The task is to find, among 14 crystals that contain strontium, one whose Debye temperature is 352.3 K to within 10.0 K. Each candidate is calculated in turn with rigid-ion Morse in LAMMPS 22 Jul 2025. Earlier calculations provide the mean nearest-neighbour distance for all candidates, listed here.

```
candidate     structure  mean nearest-neighbour distance (Å)
BaSrZrTiO6     P4_2/mmc                               2.1617
BaSr2Ti3O9        P-3m1                               2.1335
SrCa4O5            C2/m                               2.3861
BaSrZrSnO6         Pmmm                               2.2259
SrCaGe2O6        P4/mmm                               2.0405
Sr2ZrTiO6          P4/m                               2.1290
BaSr2Zr2SnO9       Cmmm                               2.2339
SrCoGe2O6          C2/c                               1.8218
SrMgO2             R-3m                               2.2924
BaSrZrSnO6       P4/nmm                               2.2279
Ba2SrZr3O9       P4/mmm                               2.2613
SrMgTi2O6         Fm-3m                               2.0960
SrO           NiAs type                               2.5849
SrSc2TiO6            R3                               2.0385
```

We can use what is known about crystals that contain strontium. In earlier results, those with a larger mean nearest-neighbour distance mostly had a lower Debye temperature, and we choose the next candidate accordingly.

1. For SrSc2TiO6, our first candidate, the calculation gives 590.9 K.
2. Since we are above the target, we move to a larger mean nearest-neighbour distance. The candidate is SrO (2.5849 Å), and it gives 354.4 K.

That is within the tolerance, so this crystal is the one we wanted.